### Finding the share of C replaced by B at which WMoC2 (Pmm2) reaches a target density of states near the Fermi level

At what share of C replaced by B is the density of states near the Fermi level of WMoC2 (Pmm2) equal to 0.184 states/eV per atom, within 0.008 states/eV per atom? We answer with PBE runs in CP2K. The structures had been relaxed beforehand with a different method, PBEsol. Runs are possible only at 0, 6.25, 12.5 and 25 %.

A first run at 6.25 % yields 0.236 states/eV per atom.

This is too high, and one run cannot show which way to go, so a second run is made at 25 %. It gives 0.351 states/eV per atom.

The last step went the wrong way, so the next run is at 0 %, on the other side. It gives 0.186 states/eV per atom.

This matches 0.184 states/eV per atom within the tolerance, which ends the search.